The maximum zone-centre phonon frequency without LO shift across crystals that contain lithium and the search for a match

Our target is a maximum zone-centre phonon frequency without LO shift of 390.06 cm⁻¹, within 10.00 cm⁻¹, among 13 crystals that contain lithium. Candidates are calculated one at a time with PET-OMat-S in UPET. The following table collects the bulk modulus for each candidate, as obtained in earlier calculations.

| candidate | structure | bulk modulus (GPa) |
|---|---|---|
| Li2HfMoO6 | R3 | 113 |
| Na2LiSn | P6_3/mmc | 20 |
| LiLu2ZnIn2 | P-6m2 | 54 |
| Li2FeCl4 | Cmmm | 23 |
| LiCdCu6 | P4/mmm | 102 |
| LiFePd2O4 | C2/m | 105 |
| Li5BrCl4 | R-3m | 30 |
| Li2GaPTe | P4/mmm | 40 |
| Li6MnCl8 | Fm-3m | 26 |
| Li2AgP | P6_3/mmc | 55 |
| LiLu4InS8 | F-43m | 56 |
| Li6Zn2Ir6GeSn | Fmm2 | 133 |
| LiAg2PS4 | I-42m | 43 |

We are guided by earlier results for crystals that contain lithium, in which a higher bulk modulus mostly came with a higher maximum zone-centre phonon frequency without LO shift.

For Li2GaPTe, the first candidate, we obtain 403.99 cm⁻¹.

Since the value is too high, the next candidate should have a lower bulk modulus. We chose Li5BrCl4, with 30 GPa, and found 384.49 cm⁻¹.

This is within the tolerance of the target value, so this crystal is the one we were looking for, found after two runs.